Finding the pressure at which TiO2 (I4_1/amd) reaches a set lattice parameter a

The question is at which pressure the lattice parameter a of TiO2 (I4_1/amd) comes to 3.750 Å, within 0.001 Å. The runs use Buckingham in LAMMPS. Calculations can be done at 0, 2.5, 5 and 7.5 GPa and at no other setting.

Start at 0 GPa. The run gives 3.770 Å. The value is too high. We know that pressure usually shortens the lattice parameters. So we move to 5 GPa. The result is 3.751 Å. This is close enough. The search stops.